Question: at which thickness of a film with (110) faces does the band gap of Mg3ZnO4 (P4/mmm) reach 2.36 eV, within 0.01 eV? Calculations with PBE in GPAW 26.7.0 answer it. Runs are possible only at 4.3, 6.4, 8.5 and 10.7 Å.

At 10.7 Å, the first result is 2.38 eV. The first run sits at an end of the available range, and its value is too high. This leaves settings on one side only. The next run uses 8.5 Å and gives 2.36 eV. With this result inside the tolerance, the search ends. It takes two runs in all.